## Lattice parameter a of C (diamond) as a function of pressure

Target: a lattice parameter a of 3.503 Å for C (diamond), to within 0.001 Å. Variable: pressure. Calculations: LDA, Quantum ESPRESSO 7.5. Calculations are available only at 0, 3, 6, 9 and 12 GPa.

At 6 GPa, the calculation yields 3.517 Å. It is known that pressure usually shortens the lattice parameters. As the value so far is too high, the search continued with 9 GPa. The result was 3.510 Å.

The straight line through the previous two results meets the target at roughly 12.0 GPa, so the next run is at 12 GPa, the closest setting available. It gives 3.503 Å. This satisfies the tolerance for the target value 3.503 Å, and the search ends after three runs.